Finding the biaxial strain in the (11-20) plane that gives LiO (P6_3/mmc) a desired mean nearest-neighbour distance

We want to find the biaxial strain in the (11-20) plane at which LiO (P6_3/mmc) has a mean nearest-neighbour distance of 1.7932 Å, to within 0.0008 Å, using PBEsol calculations in VASP. Calculations are available only at the following settings: -3, -1.5, 0, +1.5 and +3 %.

A first calculation at 0 % yields 1.7871 Å.

The value so far is too low. Since stretching a crystal usually moves its atoms apart, the next setting to try is +1.5 %, which gives 1.7909 Å.

A straight line through the last two runs reaches the target at about +2.4 %. The nearest available setting is +3 %, which gives 1.7929 Å.

This is close enough to 1.7932 Å to end the search, which took three runs in total.

To summarise the procedure, the runs are set out below in the order in which they were carried out.

| strain (%) | mean nearest-neighbour distance (Å) |
|---|---|
| 0 | 1.7871 |
| 1.5 | 1.7909 |
| 3 | 1.7929 |